### Finding the pressure that gives Nb5Mn5Si6 (P31m) the wanted lattice parameter a

Task: find the pressure at which the lattice parameter a of Nb5Mn5Si6 (P31m) reaches 7.20 Å, within 0.01 Å. We answer this with PBE calculations in the unnamed plane-wave code. Pick the setting from this list: 0, 2, 4 and 6 GPa. Other values cannot be run.

The first run is at 0 GPa. It gives 7.24 Å. So far the result is too high. We use a known fact here: pressure usually shortens the lattice parameters. This points to 4 GPa, which gives 7.18 Å. We draw a straight line through the last two results. It meets the target at about 2.7 GPa. We run at 2 GPa, the closest setting we have, and get 7.21 Å. The result is within the tolerance. The search is done.